# Finding a crystal with a chosen electron affinity among films with (100) faces

Among 12 films with (100) faces, we want one whose electron affinity comes to 4.0 eV, within 0.1 eV. The calculations use r2SCAN+D4 in VASP 6.6.1, one candidate at a time. Before these calculations, the crystal structures had been relaxed with a different method, r2SCAN.

Before we start, it helps to look at the band gap of each candidate. These values come from earlier calculations:

```
candidate       crystal structure    film  band gap (eV)
Cd2TeSe(100)               P4/nmm   4.2 Å           0.97
MgSb2O6(100)             P4_2/mnm   4.7 Å           2.32
AlGa2P3(100)                   C2  17.3 Å           1.44
AlGaInN3(100)                P2_1   9.8 Å           1.71
ZnCd2SeS2(100)              I-4m2   4.1 Å           2.37
Al5As3P2(100)               I-4m2   7.9 Å           1.52
Ga3Sb2As(100)               I-4m2   4.2 Å           1.00
NaHS(100)                  P2_1/m  11.3 Å           3.66
LaCuSeO(100)               P4/nmm   8.0 Å           1.76
NaBF4(100)                   Cmcm  10.2 Å           8.96
InI(100)                     Cmcm   9.5 Å           2.04
Al2InSb3(100)               I-4m2   4.4 Å           1.50
```

Earlier results tell us something useful about films with (100) faces: when the band gap is larger, the electron affinity is mostly smaller. This guides which candidate we pick.

1. First we calculate NaHS(100) and get an electron affinity of 1.5 eV.
2. That is too low, so next we try a crystal with a smaller band gap: Ga3Sb2As(100), whose band gap is 1.00 eV. It gives 4.0 eV.

We have found our crystal, so the search is finished.